This search targets an electron affinity of 2.74 eV (within 0.04 eV) for TlBr (rock salt) by varying the thickness of a film with (110) faces. All runs use HSE06@PBE in GPAW. For the crystal structures, I relied on a prior relaxation performed with PBEsol. Calculations were feasible at 4.6, 9.3, 13.9 and 18.6 Å and at no other setting.

I begin at 18.6 Å, where I find 2.83 eV.

I began at an extreme of the setting range and obtained a value above the target. That left settings on one side only, and I continued with 9.3 Å, which yielded 2.51 eV.

Because the target falls between the values at 9.3 Å and 18.6 Å, the next run is at 13.9 Å. The result is 2.72 eV.

This is close enough to 2.74 eV to meet the tolerance, and I stopped there.

The runs are summarized below in the order in which they were made.

| thickness (Å) | electron affinity (eV) |
|---|---|
| 18.6 | 2.83 |
| 9.3 | 2.51 |
| 13.9 | 2.72 |